The aim was to find the biaxial strain in the (100) plane for which the Fermi velocity of ZnCoPdPt (Pmm2) equals 2.850 ×10⁵ m/s within 0.010 ×10⁵ m/s. All runs used PBE in VASP. Calculations are available only at the following settings: -2, -1, 0, +1 and +2 %.

At 0 %, the calculation gives 2.762 ×10⁵ m/s. As the result lies below the target and a single run does not indicate which way to proceed, we tried +2 %, which gives 2.853 ×10⁵ m/s. With the target of 2.850 ×10⁵ m/s reproduced within the tolerance, the search is complete.